### Search over strain along the line at right angles to a shortest lattice vector under uniaxial stress for a chosen minimum direct gap of GaS (single layer)

The minimum direct gap of GaS (single layer) was to be brought to 2.731 eV, within 0.010 eV, by choosing the strain along the line at right angles to a shortest lattice vector under uniaxial stress. Each run used revPBE+D3(BJ) in GPAW 26.7.0. Runs were possible only at -0.8, 0, +0.8 and +1.6 %.

The first run, at 0 %, gave 2.815 eV.

Since the result was too high and the direction was not yet known, a run at -0.8 % was added. It returned 2.888 eV.

From a straight line through the last two points, the target lay at about +0.92 %. A run at the nearest available setting, +0.8 %, returned 2.738 eV.

This was close enough to 2.731 eV to end the search. In total it took three runs.

The runs were carried out in the following order.

| strain (%) | minimum direct gap (eV) |
|---|---|
| 0 | 2.815 |
| -0.8 | 2.888 |
| 0.8 | 2.738 |